Tuning the change in volume per atom of H4CSN2 (Pnma) through the pressure

The aim is to find the pressure at which H4CSN2 (Pnma) has a change in volume per atom of −23.41 %, to within 0.60 %. The runs use PET-OMat-S+D3(BJ) in UPET 0.3.1. Keep in mind that runs are restricted to 2, 4, 6 and 8 GPa.

A first run at 4 GPa comes out at −16.80 %.

The value is above the target. To see which way the setting acts, we try 8 GPa and get −23.77 %.

This meets the target, and we stop.

An interpolation between the runs suggests that −23.41 % is hit exactly at about 7.79 GPa.